This memo sets out a search among 11 films with (10-10) faces for a surface energy of 2.022 J/m² within 0.050 J/m², calculating one candidate at a time with EAM in LAMMPS.

Previous calculations provide the mean nearest-neighbour distance for each candidate, as follows.

```
candidate     crystal structure    film  mean nearest-neighbour distance (Å)
NiPt(10-10)                R-3m   6.2 Å                                2.496
Al2Co(10-10)              P-3m1   9.5 Å                                2.489
Co(10-10)                   hcp  10.8 Å                                2.470
Mg(10-10)                   hcp  16.5 Å                                3.152
Zr(10-10)                   hcp   8.3 Å                                3.122
TaAl(10-10)                R-3m   6.7 Å                                2.776
Ti(10-10)                   hcp  10.2 Å                                2.885
NiAu(10-10)                R-3m   6.5 Å                                2.531
AlCu(10-10)                R-3m   7.1 Å                                2.514
Al2Cu(10-10)          CdI2 type   4.9 Å                                2.489
Cu5W(10-10)              P6_322  11.7 Å                                2.487
```

Among films with (10-10) faces, a larger mean nearest-neighbour distance has generally gone with a lower surface energy in earlier results, and the search is steered accordingly.

1. Starting with Ti(10-10), the surface energy comes out at 1.364 J/m².
2. Next comes NiAu(10-10), chosen for its smaller mean nearest-neighbour distance of 2.531 Å because the last result was too low, and it yields 1.265 J/m².
3. Contrary to the rule of thumb, NiAu(10-10) took the value further from the target, which shows that more than the mean nearest-neighbour distance is involved. Next comes Cu5W(10-10), chosen for its smaller mean nearest-neighbour distance of 2.487 Å because the last result was too low, and it yields 2.046 J/m².

That identifies the crystal sought. The search is complete after three runs.